The task is to find the strain along [0001] under uniaxial stress that brings the uniaxial stress of GaTlAsP (P3m1) to −1.1 GPa. A deviation of up to 0.2 GPa is accepted. We use MACE-MPA-0 in MACE 0.3.16. Only the settings -2, -1, +1 and +2 % are available for runs.

At +2 %, the first run yields 1.6 GPa. The value so far is too high. It is known that more stretching needs more tensile stress. The next run therefore used +1 % and gave 0.8 GPa. A straight line through the last two runs reaches the target at about −1.4 %. The nearest available setting is −1 %. It gives −0.8 GPa. The value moved the right way but has not reached the target. We continue to −2 %. It yields −1.7 GPa. Between the neighbouring settings −2 % and −1 %, the result passes the target of −1.1 GPa. Neither result is within the tolerance. The closest value is −0.8 GPa, from −1 %. A straight line between the two points meets the target at about −1.3 %.